## Finding the biaxial strain in the (0001) plane that gives TaWTe4 (P-6m2) a wanted density of states near the Fermi level

Our aim is to tune the biaxial strain in the (0001) plane until the density of states near the Fermi level of TaWTe4 (P-6m2) equals 0.64 states/eV per atom within 0.01 states/eV per atom, with every step computed using rev-vdW-DF2 in VASP 6.6.1. Runs can be made at -3, -2, -1 and 0 %, but not at values in between or beyond these.

We begin at −1 %, where the calculation yields 0.59 states/eV per atom. Because the value falls short of the target and one point alone does not reveal the trend, we add a run at 0 %, which yields 0.55 states/eV per atom. The linear estimate based on the two most recent runs is about −2.3 %. Since −2 % is the nearest setting available, we calculate there and find 0.64 states/eV per atom. Since this is within the tolerance, no further runs are needed, and the search ends after three runs.